**Finding the right pressure for a chosen lattice parameter a in SnPbAs2 (R3m)**

Calculations with LDA, run in SIESTA 5.4.2, are used here to find the pressure that brings the lattice parameter a of SnPbAs2 (R3m) to 4.013 Å within 0.007 Å. Not every setting is open to calculation. Runs can be carried out at 0, 1, 2 and 4 GPa only.

A first calculation is made at 0 GPa. It returns 4.142 Å. The result so far is too high, and physics points the way: pressure usually shortens the lattice parameters. Moving accordingly to 2 GPa gives 4.073 Å. By a linear estimate from the last two runs, the target lies near 3.7 GPa. The run at 4 GPa, the nearest setting available, gives 4.011 Å. This lands close enough to the target of 4.013 Å, and the search stops there.